Finding the biaxial strain in the (001) plane that gives MgZnCdO3 (Cm) the wanted strain normal to the plane

Using PBE in VASP, I search for the biaxial strain in the (001) plane at which the strain normal to the plane of MgZnCdO3 (Cm) equals −3.350 %, within 0.300 %. For this question, I am limited to -3, -1.5, +1.5 and +3 %.

The first run, at −1.5 %, gives 1.558 %. My result is too high at this point. Since a crystal that is stretched in a plane usually gets thinner across it, the next setting should be +3 %. It gives −3.298 %. The result is close enough to the target, so I end the search after two runs.